Among 11 point defects in crystals that contain nitrogen, we seek one whose defect formation energy is 2.075 eV, to within 0.200 eV. Runs in VASP with PBE give the defect formation energy candidate by candidate. Earlier calculations supply the outward shifts of the neighbours listed here for all candidates.

| candidate | crystal structure | defect | mean outward shift of neighbours (Å) |
|---|---|---|---|
| Si4GeSnN8 | Pm | N vacancy (site 3 of 8), cell of 27 atoms | 0.03 |
| Ga2InN3 | P6_3mc | In vacancy, cell of 35 atoms | 0.06 |
| Ti2CN | Pmm2 | N vacancy, cell of 31 atoms | 0.09 |
| Hf2TiCN2 | Imm2 | C-on-N antisite (site 2 of 2), cell of 30 atoms | −0.02 |
| TaNb5N6 | Pmm2 | Nb vacancy (site 1 of 3), cell of 23 atoms | 0.09 |
| TiNb2MoN4 | P-6m2 | Nb vacancy, cell of 31 atoms | 0.04 |
| NbV2N3 | P-6m2 | Nb vacancy, cell of 23 atoms | 0.06 |
| ZrHfN2 | I4_1/amd | Zr vacancy, cell of 31 atoms | 0.06 |
| Si3GeSn2N8 | C2 | Ge-on-Sn antisite, cell of 28 atoms | −0.15 |
| Sc2GaInN4 | Cmmm | N vacancy (next to 1 Ga, 1 In and 4 Sc), cell of 31 atoms | 0.06 |
| Sc5InN6 | P2/m | Sc vacancy (site 1 of 3), cell of 23 atoms | 0.14 |

Among point defects in crystals that contain nitrogen, earlier results show that a larger outward shift of the neighbours mostly goes with a higher defect formation energy. This guides the choice.

For the Nb vacancy in TaNb5N6, the first candidate, the calculation gives 3.682 eV.

The result exceeds the target. We move to a smaller outward shift of the neighbours and pick the Nb vacancy in TiNb2MoN4 (0.04 Å), which gives 1.968 eV.

This crystal meets the target of 2.075 eV. The search ends after two runs.